Search for the strain along [0001] under uniaxial stress at which ScTiC2 (R-3m) reaches a set uniaxial stress

Aim: the strain along [0001] under uniaxial stress that brings the uniaxial stress of ScTiC2 (R-3m) to -5.2 GPa, within 0.5 GPa. Method: PBE in SIESTA 5.4.2. The protocol allows runs at -2, -1, +1 and +2 % and at no other settings.

My first calculation is at +2 %, with a result of 5.4 GPa. So far the value is too high. It is known that more stretching needs more tensile stress. I therefore choose +1 % as the next setting and obtain 2.7 GPa. A straight line through the last two runs reaches the target at about -1.9 %. The nearest available setting is -2 %, which gives -5.0 GPa. This meets the target of -5.2 GPa: at -2 %, the value is -5.0 GPa. The search took three runs.